Finding the biaxial strain in the (010) plane at which In4Ag5Sn (Cm) reaches the wanted in-plane stress

The task is to find the biaxial strain in the (010) plane at which In4Ag5Sn (Cm) has an in-plane stress of −0.534 GPa, within 0.100 GPa. I use PET-MAD-S 1.6 calculations in UPET for it. Keep in mind that the setup allows -2, -1, +1 and +2 % and nothing else.

My first run is at +1 %. It gives 0.597 GPa. So far the value comes out too high. I choose −1 % next because more stretching needs more tensile stress, and it gives −0.562 GPa. That is within the tolerance, and the search stops here.